### AlGaSbAs (P3m1): solving for the biaxial strain in the (0001) plane at a wanted mean nearest-neighbour distance

Calculations with PBE+D4 in VASP were used to find the biaxial strain in the (0001) plane at which the mean nearest-neighbour distance of AlGaSbAs (P3m1) is 2.490 Å, within 0.002 Å. Only -2, -1, 0, +1 and +2 % can be run, and nothing in between.

A first run at 0 % yields 2.510 Å. Current result: too high. Stretching a crystal usually moves its atoms apart, so the correction points one way, and -1 % is the next run. It gives 2.500 Å. Fitting a line through the last two results puts the target near -2.0 %. I ran the nearest setting, -2 %: 2.489 Å. That is close enough to 2.490 Å to be within the tolerance, so no further runs are needed.

The table below lists every run from this procedure in the order it was carried out.

```
strain (%)  mean nearest-neighbour distance (Å)
0                                         2.510
-1                                        2.500
-2                                        2.489
```